We want to find the pressure at which SrCaZrHfO6 (F-43m) has a minimum direct gap of 4.190 eV, give or take 0.006 eV. To do so, we run calculations with r2SCAN in VASP 6.6.1. It helps to keep in mind that the calculations cover just 0, 3, 6 and 12 GPa, and nothing beyond these settings.

A first calculation at 0 GPa yields 4.064 eV. The first run already used a setting at one end of the available range, and its result came out too low. That leaves only settings on one side to try, so the next run uses 6 GPa. It gives 4.134 eV. Drawing a straight line through the two most recent results points to about 10.8 GPa. We take the closest setting, 12 GPa, and get 4.192 eV. This result is within the tolerance, which brings the search to an end.